The question is at which biaxial strain in the (001) plane the band gap of AgHgSI (Pmma) reaches 1.095 eV, within 0.004 eV. This is answered by calculations with LDA in VASP. Geometries were taken from a previous relaxation with r2SCAN. Only a fixed set of settings can be used for the runs, namely 0, +0.8, +1.6 and +2.4 %.

The initial run was done at +1.6 % and yields 1.121 eV. This is too high, and from one run the direction to go is not known, so a second run is made at 0 %. It gives 1.065 eV. The linear estimate based on the last two points is about +0.86 %. Since +0.8 % is the nearest setting that can be used, it was run next and yields 1.094 eV. The result is close enough to the target of 1.095 eV, and three runs were needed in total.